Which strain along [0001] under uniaxial stress gives ZrGe2N4 (R3m) a density of 6.17 g/cm³, within 0.01 g/cm³? Runs with PET-OMAD-S+D3(BJ) in UPET 0.3.1 are carried out until this is settled. Only the settings -1.5, 0, +1.5 and +3 % can be used in the calculations.

Starting at +1.5 %, the value comes out as 6.21 g/cm³. It is known that stretching a crystal usually lowers its density. With the present value too high, the search therefore continues with +3 %, and the result is 6.17 g/cm³. With this value the target of 6.17 g/cm³ is met within the tolerance, and the search is finished.